The aim is the share of Br replaced by Cl at which the band gap of K2PdBr4 (P4/mmm) comes to 1.51 eV, within 0.02 eV. The runs use PBEsol in VASP 6.6.1. The accessible settings are limited to 0, 25, 75 and 100 %.

The search starts at 25 %, which gives 1.19 eV. The value lies below the target. With one point the direction is unknown, so a second run follows at 100 %, giving 1.50 eV. This is within the tolerance, so the search ends.